The task is to find, among 10 crystals of space group C2/m, one with a volume per atom of 16.21 Å³ ± 0.30 Å³. The candidates are calculated one after another with PBEsol in the unnamed code.

The following table gives the known mean atomic mass of every candidate.

```
candidate   mean atomic mass (u)
YCN                        38.31
ZnCdHgO3                   71.06
Sc4Ga3N7                   34.79
Sc6GaN7                    31.25
ZrSnO4                     45.66
Na2In3AgS6                 57.56
Li4NbAg3O8                 35.77
ZrIn2F6                    48.32
Ca2LaTaO6                  49.60
Al5Ag                      40.46
```

The choice is guided by a trend seen in earlier results for crystals of space group C2/m: where the mean atomic mass is higher, the volume per atom is mostly larger.

The search begins with Sc4Ga3N7, and the result is 10.45 Å³. A candidate with a higher mean atomic mass should bring the value up. The next one is Na2In3AgS6, whose mean atomic mass is 57.56 u, and it gives 20.10 Å³. The last two points, taken on a straight line, give about 48.38 u as the mean atomic mass for the target. The nearest remaining crystal is ZrIn2F6, at 48.32 u, and it yields 19.08 Å³. The last value is too high. Choosing a lower mean atomic mass leads to YCN, with a mean atomic mass of 38.31 u, which gives 13.74 Å³. A linear estimate places the target near a mean atomic mass of 42.94 u. The next candidate is Al5Ag (40.46 u), the closest of those remaining, with a result of 16.32 Å³. Its result lies within the tolerance, so this is the crystal that was looked for.